We searched 11 crystals that contain sulfur for a minimum direct gap of 0.688 eV within 0.100 eV, running HSEsol in VASP 6.6.1 on one candidate at a time. The geometries used here came from an earlier relaxation with PBE. For guidance, the mean atomic mass was already available for every candidate, as listed.

| candidate | mean atomic mass (u) |
|---|---|
| ZnS (P6_3mc) | 49 |
| PbSnS2 (R-3m) | 98 |
| CdS (wurtzite) | 72 |
| Sn2Pb3Se3S2 (R-3m) | 116 |
| Cd2SeS (P3m1) | 84 |
| K3Bi2PS6 (P-3m1) | 63 |
| CaTi2PbSO5 (Amm2) | 46 |
| Pb6Se5S (C2/m) | 139 |
| ZnCd2Te2S (P3m1) | 96 |
| Ba3WS6 (Fm-3m) | 79 |
| Sc2CS (P3m1) | 33 |

For crystals that contain sulfur, a higher mean atomic mass had mostly come with a smaller minimum direct gap in earlier results, so the search followed that trend.

First, Cd2SeS was calculated and gave 1.518 eV. Too high: the next choice was Sn2Pb3Se3S2, whose mean atomic mass was higher at 116 u. The result was 0.397 eV. From a straight line through the two latest results, the target lay near a mean atomic mass of 108 u. We took PbSnS2, at 98 u, and obtained 0.291 eV. PbSnS2 did not follow the rule of thumb, and its result moved away from the target. The mean atomic mass was clearly not all that mattered, and we kept going. Since the result was too low, we chose ZnCd2Te2S, with a lower mean atomic mass of 96 u. It gave 0.610 eV. It met the target of 0.688 eV, so no further crystals were examined.